Searching crystals that contain niobium for a chosen longitudinal speed of sound

Using MACE-MPA-0 in MACE 0.3.16, we search 9 crystals that contain niobium for one with a longitudinal speed of sound of 6.220 km/s, allowing a deviation of 0.100 km/s. Candidates are calculated one at a time. We start from the volume per atom of each candidate, which earlier calculations have already provided:

```json
[
  {"candidate": "Nb2Se5 (Pbam)", "volume per atom (Å³)": 29.8},
  {"candidate": "TaNbAs4 (P2/c)", "volume per atom (Å³)": 18.2},
  {"candidate": "NbSi3C4 (P-4m2)", "volume per atom (Å³)": 11.4},
  {"candidate": "Zr2NbO6 (P-3m1)", "volume per atom (Å³)": 11.1},
  {"candidate": "NbAlCoRh (P4mm)", "volume per atom (Å³)": 14.0},
  {"candidate": "TaNbWAsP2 (Cm)", "volume per atom (Å³)": 15.6},
  {"candidate": "TaNb2AsP2 (Cm)", "volume per atom (Å³)": 16.2},
  {"candidate": "NbMo3C2N2 (P3m1)", "volume per atom (Å³)": 10.5},
  {"candidate": "HfNbNi6 (P-6m2)", "volume per atom (Å³)": 12.7}
]
```

The choice of candidate is guided by earlier results for crystals that contain niobium, in which a larger volume per atom mostly came with a lower longitudinal speed of sound.

For Zr2NbO6, the first candidate, the calculated longitudinal speed of sound is 7.688 km/s. Since the result is above the target, we look for a larger volume per atom. TaNbWAsP2, at 15.6 Å³, gives 6.173 km/s. That is close enough to 6.220 km/s, and the search among the crystals is complete.